I am looking for the biaxial strain in the (0001) plane at which the in-plane stress of Nb5MoC3N3 (P3m1) comes to 3.30 GPa (within 0.70 GPa), using SevenNet-l3i5 in SevenNet. Runs are possible only at -1.5, -0.75, +0.75 and +1.5 %, so the answer has to come from these settings.

My first calculation was at -1.5 %. The result is -6.73 GPa. The value so far was too low. Since more stretching needs more tensile stress, I moved to +0.75 %, on the side this points to, and obtained 3.23 GPa. This is within the tolerance, so I stopped the search after two runs.